This section finds the biaxial strain in the (001) plane that gives Ba2IrO4 (I4/mmm) a strain normal to the plane of -1.21 %. The tolerance is 0.10 %. PBEsol calculations in VASP 6.6.1 are used. Calculations can be done at -2, -1, +1 and +2 % only.

A first calculation at -1 % yields 0.61 %.

The value so far is too high. Since a crystal that is stretched in a plane usually gets thinner across it, the next setting is +2 %. It gives -1.18 %. That is close enough to -1.21 %. No further runs are needed.